Which pressure brings the effective hole mass of Se2C (Pa-3) to 0.938 mₑ? We accept results within 0.030 mₑ. Each run is done with SIESTA at the LDA level. Before these calculations, all structures had been relaxed with r2SCAN+rVV10. Runs are only possible at 0, 1.5, 3 and 6 GPa.

The search begins at 0 GPa, with a result of 1.214 mₑ. Run one sat at the edge of the available settings. The value it gave was too high. So the search can only move one way from here. Next up is 1.5 GPa, which gives 0.922 mₑ.

The result falls within the tolerance. The search is done, with two runs in total. An interpolation between runs places the exact value of 0.938 mₑ at about 1.42 GPa.